**Finding the share of O replaced by S that gives Zr2HfTiO8 (C222) the wanted volume per atom**

Here the target is a volume per atom of 13.7 Å³ for Zr2HfTiO8 (C222), within 0.4 Å³, and the quantity we vary is the share of O replaced by S. Calculations are done with PBEsol in Quantum ESPRESSO. Keep in mind that calculations are available only at 0, 25, 50, 75 and 100 %, so the answer has to be one of these settings.

A first run at 25 % gives 16.3 Å³.

The value is above the target. With only one point we cannot yet tell the direction, so we try 50 %, which gives 17.4 Å³.

We moved away from the target, so the next run is at 0 %, in the opposite direction. It gives 13.4 Å³.

The result lies within the tolerance, and we are done.

If we interpolate between the runs, we expect precisely 13.7 Å³ at about 2.6 %.